At which biaxial strain in the (001) plane does the density of NiPdSi2 (P2_1/m) reach 6.781 g/cm³, within 0.010 g/cm³? We answer this with PBE calculations in the unnamed plane-wave code. Only a fixed set of settings can be used. These are -1, 0, +1 and +2 %.

The first run, at 0 %, gives 6.711 g/cm³.

The last run gives a value that is too low. The next setting follows from the fact that stretching a crystal usually lowers its density. It is -1 %, and it gives 6.777 g/cm³.

The value matches 6.781 g/cm³ within the tolerance, and no further run is needed.